### On finding a specified band gap among crystals of space group R3

This section searches 12 crystals of space group R3 for a band gap of 4.519 eV within 0.200 eV, calculating one candidate at a time with LDA in GPAW. The crystal structures had previously been relaxed with PBE. The table below gives the known mean atomic mass of every candidate.

| candidate | mean atomic mass (u) |
|---|---|
| Co3RuSi4 | 48.78 |
| Mg2ZrSiO6 | 26.39 |
| LaScAlBiO6 | 51.58 |
| Li2NbBiO6 | 41.18 |
| Li2NbSbO6 | 32.45 |
| Li2NbAsO6 | 27.77 |
| Zn2GePbO6 | 50.66 |
| ScIn3O6 | 48.54 |
| Sc2AlGaSe6 | 66.04 |
| Li2NbPO6 | 23.38 |
| LuAl6GaO12 | 29.93 |
| Co3IrSi4 | 60.17 |

Among crystals of space group R3, a higher mean atomic mass has mostly gone with a smaller band gap in earlier results, and the choice is made accordingly.

The search begins with ScIn3O6. Its band gap is 1.903 eV.

Since the value is too low, the search moves to a lower mean atomic mass and takes Mg2ZrSiO6 (26.39 u), which yields 4.557 eV.

This is the crystal that was looked for, and the search stops here.